Using PBE as run in VASP, calculations are performed for Hf5SiN8 (I-4) at several values of the pressure until its lattice parameter a lies within 0.0080 Å of 7.3919 Å. The calculations are possible at the settings 0, 2, 4 and 8 GPa and at no others.

At 8 GPa, the first run gives a value of 7.2735 Å. So far the value is too low. Since pressure usually shortens the lattice parameters, the next setting should lie on the side that corrects this, and 2 GPa was chosen. It gave 7.3966 Å. The value now agrees with the target of 7.3919 Å within the tolerance, and the search is complete after two runs.